This section determines the biaxial strain in the (001) plane at which ZnPt (P4/mmm) attains a density of 14.644 g/cm³, with a tolerance of 0.020 g/cm³. All runs use PBE in VASP 6.6.1. Only the settings -2, -1, 0, +1 and +2 % can be computed.

We begin at +1 %. The result is 14.729 g/cm³. The value so far is too high. It is known that stretching a crystal usually lowers its density. The next setting is therefore +2 %, on the side this points to. It gives 14.646 g/cm³. With this result the target is met within the tolerance. In total the search took two runs.